This search goes through 17 crystals that contain germanium one at a time, calculating the elastic constant C33 with PET-OMat-S in UPET 0.3.1, until one reaches 76.74 GPa within 10.00 GPa. From earlier work, the volume per atom of each candidate is as follows.

| candidate | volume per atom (Å³) |
|---|---|
| GeSnTeS (P4/mmm) | 26.92 |
| Ti4AlGeC2 (P-6m2) | 13.72 |
| Si5GeSnC5 (P3) | 12.83 |
| HfTiGe (P4/nmm) | 18.46 |
| Ti3Ir3Si2Ge (P-62m) | 15.01 |
| Ge3Sb4 (P6_3/m) | 34.05 |
| Ge5Sn2C (R3m) | 23.35 |
| W5Ge3 (P6_3/mcm) | 15.65 |
| YAl2SiGe (P-3m1) | 20.59 |
| Ca2Hg3Ge (R-3m) | 25.27 |
| WGe3Pb3O12 (R3) | 18.12 |
| CoNi3SiGe (P3m1) | 11.30 |
| Ge2Pb3Se5 (R-3m) | 26.97 |
| Ta3GeSn2 (P3m1) | 23.29 |
| Li2MgSiGe2 (R3m) | 19.16 |
| Fe6Si3GeSn2 (P-6m2) | 14.46 |
| Ni6Si2Ge (P-6) | 11.36 |

As a guide: in earlier results for crystals that contain germanium, a larger volume per atom usually came with a lower elastic constant C33. First up is Ti3Ir3Si2Ge, which gives 254.47 GPa. As the result is above the target, the next candidate should have a larger volume per atom. Ge5Sn2C, at 23.35 Å³, comes out at 133.55 GPa. By a linear estimate the target sits at a volume per atom of about 27.27 Å³, so the next candidate is Ge2Pb3Se5, with 26.97 Å³, the nearest of those left. Result: 76.14 GPa. That matches the target of 76.74 GPa. Search closed after three runs.